## Searching crystals of space group R3m that contain tin for a wanted effective hole mass

The aim is to find, among 11 crystals of space group R3m that contain tin, a crystal whose effective hole mass is 0.69 mₑ within 0.02 mₑ. We calculate one candidate after another, using PBEsol in VASP. The table below gives the minimum direct gap for each candidate, as obtained in earlier calculations.

| candidate | minimum direct gap (eV) |
|---|---|
| GeSnN2 | 1.4 |
| HfSnPb2O6 | 3.0 |
| ZrSnO3 | 2.7 |
| Ca2ZrSnO6 | 3.5 |
| GeSnCO | 1.6 |
| Ca2TiSnO6 | 3.1 |
| CaSnNCl | 1.9 |
| YTaNi2Sn2 | 0.8 |
| Cs2SnI3Cl3 | 0.8 |
| HfSnO3 | 2.6 |
| BaSnNCl | 1.6 |

Within crystals of space group R3m that contain tin, earlier results show the minimum direct gaps and effective hole masses mostly rising together, with a larger minimum direct gap usually meaning a larger effective hole mass. This is what guides our choice. Starting with Ca2TiSnO6, we get 1.19 mₑ. The result is above the target, so we pick a crystal with a smaller minimum direct gap. GeSnN2, at 1.4 eV, gives 0.86 mₑ. Too high, so we move to a smaller minimum direct gap and try YTaNi2Sn2 (0.8 eV). Its result is 0.69 mₑ. The value agrees with the target within the tolerance, and the search is complete after three runs.